Our aim is a minimum direct gap of 1.07 eV for GaBP2 (P3m1), within 0.01 eV, by choosing the biaxial strain in the (0001) plane. We find the right setting through LDA calculations done with Elk 10.4.9. The crystal structures were not relaxed with the same method. That step had already been done with PBEsol. For this question, results are available only for -0.8, 0, +0.8 and +1.6 %.

The first run, at 0 %, gives 1.00 eV. This is too low, and a single run does not tell us which way to go, so we make a second run at +0.8 %. It gives 0.93 eV. By a linear estimate through the last two runs, the target lies near -0.80 %. The run at -0.8 %, the nearest available setting, gives 1.07 eV. The result is within the tolerance of the target value, so no further runs are needed. In total the search took three runs.